### Tuning the volume per atom of Y3Sc2In3N8 (Cm) by biaxial strain in the (010) plane

This experiment determines, with PBEsol in VASP, the biaxial strain in the (010) plane at which Y3Sc2In3N8 (Cm) has a volume per atom within 0.030 Å³ of 13.485 Å³. No setting other than 0, +1, +2 and +3 % can be used in the runs.

At +1 % the first result is 13.076 Å³. The current result is too low. It is known that stretching a crystal usually gives it more volume, so the search moves to +3 %, where the value is 13.468 Å³. This is within the tolerance, and the search ends.